Searching crystals that contain nickel for a given formation energy

The task is to find, among 11 crystals that contain nickel, a crystal whose formation energy is -2.30 eV/atom to within 0.04 eV/atom. I run PBEsol calculations in VASP for one candidate after another. For every candidate I already know the mean atomic mass, as the following table shows.

```
candidate             mean atomic mass (u)
NiAg2GeTe4 (I-42m)                  107.18
Al2NiAgRu (I4mm)                     64.32
Ti3Ni3Si2B (P-62m)                   42.96
Ti2ZnNiO6 (R3)                       31.58
Ti2Al6Co2NiCu (Pmm2)                 41.48
CoNiPd2Si2Ge2 (Pm)                   66.49
LiNi3AgSbO8 (R3m)                    38.62
Fe5Ni3Pt2 (P2/m)                     84.55
FeNi3S8 (R-3)                        40.70
CoNi2PdPt (Pc)                       95.56
NiPdPtSi (Pmc2_1)                    97.07
```

For crystals that contain nickel, earlier results suggest that the formation energy is mostly higher where the mean atomic mass is higher. I let this guide the search.

For FeNi3S8, the first crystal I calculate, the result is -0.45 eV/atom. Since the value is too high, I choose a crystal with a lower mean atomic mass, namely Ti2ZnNiO6 at 31.58 u. Its result is -2.33 eV/atom. This crystal meets the requirement, so no further candidates need to be checked.